Which of 12 crystals that contain yttrium reaches a maximum zone-centre phonon frequency without LO shift of 393.0 cm⁻¹, within 20.0 cm⁻¹, is settled by calculation. With HSE06 in the unnamed plane-wave code, the candidates are treated one at a time. We begin from the bulk modulus of the candidates, available from earlier calculations and listed below.

```
candidate,structure,bulk modulus (GPa)
Y2S3,P-3m1,71.7
Y3InO,Pm-3m,85.6
Y3MgN,Pm-3m,76.5
Y3Zn2Au,P4/mmm,69.3
YScCO,P6_3mc,142.9
Y2TaP3O,Immm,120.5
YTaN2,P6_3/mmc,268.1
Y3Mg2Al,P-3m1,51.7
Y3Mg2Zn,P-3m1,47.9
Y3Zn2Ag,P4/mmm,63.3
Y3AlO,Pm-3m,88.3
YAlCO,P6_3mc,165.0
```

For crystals that contain yttrium, previous results indicate that the bulk modulus and the maximum zone-centre phonon frequency without LO shift tend to rise together, those with a higher bulk modulus mostly having a higher maximum zone-centre phonon frequency without LO shift. We use this to pick candidates. First we calculate Y3MgN, which gives 314.6 cm⁻¹. To bring the value up, we move to a higher bulk modulus and take Y3AlO, at 88.3 GPa. The calculation gives 415.9 cm⁻¹. This is too high, so the next candidate should have a lower bulk modulus: Y3InO, with a bulk modulus of 85.6 GPa. It gives 385.4 cm⁻¹. The result meets the target of 393.0 cm⁻¹ within the tolerance, and this crystal is the one sought.